To find the thickness of a film with (001) faces at which BaSi (Cmcm) has a density of states near the Fermi level of 0.71 states/eV per atom (within 0.03 states/eV per atom), I did a series of PBE runs with VASP. I should mention that I'm limited to 6.2, 8.3, 10.4 and 12.5 Å, and runs at any other setting aren't possible.

At 8.3 Å, the starting point, the result was 0.94 states/eV per atom. Too high, then, though from one point there's no telling which way to go. I therefore did a second run at 10.4 Å, which came out at 0.71 states/eV per atom. This meets the target of 0.71 states/eV per atom. The answer is therefore 10.4 Å, with 0.71 states/eV per atom, found in two runs.